**Choice of pressure for a target maximum atomic spin moment in Rb2MnTe2 (Ibam)**

This entry determines, by PBEsol calculations in GPAW 26.7.0, the pressure at which Rb2MnTe2 (Ibam) attains a maximum atomic spin moment of 4.07 μB within 0.01 μB. Calculations can be done at 0, 2, 4 and 8 GPa and at no other settings.

I start at 2 GPa and obtain 4.03 μB. This lies too low, but from one point I cannot tell which way the setting should move. A second run at 0 GPa gives 4.07 μB. This result lies close enough to 4.07 μB, and the search ends after two runs.